The target is a lattice parameter a of 4.5836 Å for TlSnF3 (cubic perovskite), within 0.0060 Å. The corresponding pressure is located by a sequence of PBEsol calculations in ABINIT 10.8.3. Only the settings 0, 1.5, 3 and 4.5 GPa are accessible to the calculations.

The initial run is made at 0 GPa and yields 4.6341 Å. The current value is too high. It is known that pressure usually shortens the lattice parameters. The search therefore moves to 1.5 GPa, which yields 4.5870 Å. The result is within the tolerance, so the search is complete after two runs.